Tuning the uniaxial stress of CsGaS2 (C2/c) by strain along [010] under uniaxial stress

For CsGaS2 (C2/c), the question is which strain along [010] under uniaxial stress gives a uniaxial stress of -0.124 GPa within 0.020 GPa. Each run is a PBE+D4 calculation in CP2K. The answer is limited to the computed settings, which are -1, -0.5, +0.5 and +1 %.

The search begins at +0.5 % with a result of 0.100 GPa. The last result is too high. As more stretching needs more tensile stress, the next candidate is -0.5 %, whose run gives -0.083 GPa.

Since the last step fell short in the right direction, the search moves on to -1 %. The result is -0.178 GPa. The target of -0.124 GPa lies between the results for -1 % and -0.5 %, which are neighbouring settings, but neither result is within the tolerance. The closest is -0.5 %, with -0.083 GPa. A straight line between the two results reaches the target at about -0.72 %.